We searched 15 crystals of space group P-43m for one with a density of 3.38 g/cm³ (within 0.10 g/cm³). Candidates were calculated one after another with WC in SIESTA.

For each candidate, the mean atomic mass was known beforehand:

```
candidate,mean atomic mass (u)
Al4As3P,45
VCu3S4,46
Si5Ge3,45
Si3As4,55
Si5Sn3,62
VCu3Se4,70
GaIn3P4,67
Mg3HgTe4,98
GaIn3Sb4,113
GaIn3As4,89
Cd4SeS3,78
GaIn3Bi4,156
Si5C3,22
Mg3CdSe4,63
Hg3PbTe4,165
```

Earlier results had shown that, for crystals of space group P-43m, the mean atomic mass and density mostly rise together, a higher mean atomic mass going with a higher density. This informed the choice.

The search began with GaIn3As4. Its density was 5.43 g/cm³. Too high. The next candidate, Si5C3, had a lower mean atomic mass of 22 u and came out at 2.89 g/cm³. The result fell short of the target, so we went to Al4As3P, whose mean atomic mass of 45 u is higher. It gave 3.34 g/cm³. So this was the crystal in question, found after three runs.